Calculations with LDA in CP2K are used to identify which of 11 sulfur-doped crystals reaches a change in volume per atom of 5.1 %, within 0.2 %. The candidates are treated one at a time.

For each candidate, the distance to the site's neighbours is already known from previous calculations:

\begin{tabular}{lrrr}
\hline
candidate & crystal structure & defect & mean distance to neighbours (Å) \\
\hline
Sb2Te2Se & R-3m & S-doped, cell of 65 atoms & 2.9319 \\
BiSeI & Pnma & S-doped, cell of 24 atoms & 2.7447 \\
GeSb2Te2Se2 & R3m & S-doped, cell of 28 atoms & 2.9218 \\
Al4AsP3 & Pm & S-doped, cell of 32 atoms & 2.4256 \\
Si & Cmcm & S-doped, cell of 60 atoms & 2.4127 \\
GaAl3N4 & Pm-3m & S-doped, cell of 32 atoms & 2.2469 \\
GaIn5As5P & P3m1 & S-doped, cell of 36 atoms & 2.6103 \\
BiTe & P-3m1 & S-doped, cell of 36 atoms & 2.7978 \\
GeBi2Te2Se2 & R3m & S-doped, cell of 28 atoms & 2.9953 \\
Ti2O & CdI2 type & S-doped, cell of 27 atoms & 2.2285 \\
In3AsPN & P3m1 & S-doped, cell of 24 atoms & 2.5745 \\
\hline
\end{tabular}

Among sulfur-doped crystals, previous calculations indicate that a larger distance to the site's neighbours usually goes with a smaller change in volume per atom. This trend informs which candidate to examine next.

For S-doped GeSb2Te2Se2, the first crystal examined, the result is -0.6 %. Since the value is too low, the next candidate should have a smaller distance to the site's neighbours. S-doped GaAl3N4, with 2.2469 Å, gives 6.1 %. The target should lie near a distance to the site's neighbours of 2.3476 Å, by a straight line through the last two results. S-doped Si has 2.4127 Å, the nearest value left. The calculation gives 0.0 %. The results gathered so far, read alongside the guiding rule, place the distance to the site's neighbours of the sought crystal somewhere between 2.2469 Å and 2.4127 Å. No untested candidate sits within those bounds, and so the search ends here. The closest value came from S-doped GaAl3N4, with 6.1 %.